Here is a search problem. Which of these 12 crystals of space group Cm has a formation energy of -1.0297 eV/atom to within 0.0900 eV/atom? We answer it with MACE at the MACE-MPA-0 level, one candidate after another. We start from the volume per atom of the candidates, which earlier calculations provide:

| candidate | volume per atom (Å³) |
|---|---|
| Al3GaIn2Sb6 | 31.76 |
| Ta2Nb3N5 | 10.92 |
| ScIn3O6 | 13.37 |
| Ag2As2Te3S3 | 30.13 |
| HfTi2Nb3C5N | 11.08 |
| Al5InAs3P3 | 22.81 |
| In3SbAsP | 30.39 |
| YScC3N6 | 12.22 |
| Mg3Zn3Al3GaO12 | 11.03 |
| Y2TaAsO8 | 12.53 |
| Ni3Sn2Bi2 | 19.90 |
| Ga2In4AsP5 | 25.17 |

To choose the next candidate, we use a trend from earlier results for crystals of space group Cm: where the volume per atom is larger, the formation energy is mostly higher too.

Starting with HfTi2Nb3C5N, we get -0.8821 eV/atom. Since the result exceeds the target, the next candidate has a smaller volume per atom. This is Ta2Nb3N5 (10.92 Å³), which gives -1.0913 eV/atom. That matches the target of -1.0297 eV/atom, so the search ends with this crystal.